## Matching a target ionisation energy within a set of single layers

In this protocol the ionisation energy of 10 single layers is calculated one crystal after the other with HSE06@PBE in GPAW 26.7.0 until one of them reaches 6.65 eV within 0.06 eV. Before these calculations, the crystal structures had been relaxed with rVV10.

Earlier calculations provide the band gap for every candidate, and these values are collected in the table below.

```
candidate,band gap (eV)
W2MoS6,2.290
WSe2,2.132
WMoTe4,1.497
BN,5.664
MoSe2,1.985
GeS,2.421
MoS2,2.267
PbO,3.551
SnS,2.079
AgBP2S6,2.289
```

For single layers, earlier results indicate that a larger band gap mostly comes with a higher ionisation energy, so the next candidate is picked accordingly.

For WSe2, with which the search opens, the result is 5.31 eV. This is too low, so the next candidate should have a larger band gap. We choose BN, whose band gap is 5.664 eV, and obtain 6.65 eV. That agrees with the target of 6.65 eV closely enough, so this is the crystal in question, and the search stops.